Target: an effective hole mass of 0.366 mₑ, within 0.010 mₑ. Candidates: 14 crystals that contain arsenic. Method: PBEsol+D3(BJ) in SIESTA 5.4.2, one crystal per run. Keep in mind that the geometries come from an earlier relaxation with PBEsol.

From earlier calculations, the band gap of each candidate is already known:

| candidate | structure | band gap (eV) |
|---|---|---|
| Al3Ga2InAs6 | P1 | 1.081 |
| GaAlAs2 | P-4m2 | 1.100 |
| Al2GaIn2As5 | R3m | 0.326 |
| AlGa2InAs4 | Pm | 0.311 |
| Ga3AsP2 | Cm | 1.048 |
| Al3Ga5As4P4 | R3m | 1.054 |
| Si2As2O | Cmc2_1 | 1.063 |
| AlGaInAs3 | P1 | 0.715 |
| AlBAs2 | P-4m2 | 0.685 |
| AlInAs2 | P-4m2 | 0.749 |
| Al2GaAsP2 | I-4m2 | 1.420 |
| Al3GaInAs5 | Imm2 | 1.024 |
| Al2GaAs3 | Cc | 1.431 |
| Al3AsP2 | Cm | 1.650 |

Among crystals that contain arsenic, a larger band gap has mostly gone with a larger effective hole mass in earlier results, and this guides which candidate to try next.

1. Starting with Al3Ga2InAs6, we obtain 0.156 mₑ.
2. Too low. We move to a crystal with a larger band gap, namely Al3AsP2 (1.650 eV), which gives 0.369 mₑ.

That result is within the tolerance, so this crystal is the one sought.